# Search over pressure for a target volume per atom in W3MoTe6S2 (Pm)

The question was at which pressure the volume per atom of W3MoTe6S2 (Pm) reaches 21.5 Å³, within 0.1 Å³. We answered it with PBE+D3(BJ) calculations in VASP. The possible settings were 0, 1, 2 and 4 GPa, and runs were restricted to these.

The first run, at 0 GPa, gave 23.0 Å³. Because pressure lowers the volume per atom and the last result was too high, the next setting followed directly: 1 GPa. Its run gave 22.5 Å³. The direction was right, but the step fell short. We went further, to 2 GPa, and got 22.1 Å³. From a linear estimate through the last two runs, the target lay at about 3.5 GPa. We ran the nearest available setting, 4 GPa, and got 21.5 Å³. That result met the target of 21.5 Å³, and no further runs were made.